Among 12 crystals of space group I-4m2 that contain oxygen, we looked for one with a density of 4.73 g/cm³, allowing 0.10 g/cm³, and evaluated the candidates one by one with PBEsol in VASP. The table gives the known mean atomic mass of every candidate.

```
candidate   mean atomic mass (u)
BaSrCu4O4                     54
TiSiO4                        23
Zr2TiSiO8                     32
ErNbO4                        54
Li2PdPbO4                     49
TaFeO4                        50
Sc3Si2N3O4                    25
LaTaO4                        64
LaV2BiO8                      48
LuNbSiGeO8                    41
ZrTiGe2O8                     34
TaGaCu4O8                     45
```

For crystals of space group I-4m2 that contain oxygen, earlier results show a higher density mostly where the mean atomic mass is higher, so this trend guides the search.

The search began with ErNbO4, with a result of 6.24 g/cm³.

This is too high, so we turned to a crystal with a lower mean atomic mass: ZrTiGe2O8, whose mean atomic mass is 34 u, gives 5.13 g/cm³.

A linear estimate from the last two results points to a mean atomic mass of about 27 u. Among those left, Sc3Si2N3O4 (25 u) is closest, with a result of 4.37 g/cm³.

The last two results, taken on a straight line, call for a mean atomic mass near 29 u, and the best match remaining, Zr2TiSiO8 with 32 u, gives 4.62 g/cm³.

Taken together, the results so far and the rule guiding the search place the wanted crystal at a mean atomic mass between 32 u and 34 u, but none of the remaining untried candidates falls in that range. The closest result was that of Zr2TiSiO8, at 4.62 g/cm³, so the search ends here after four runs without a match.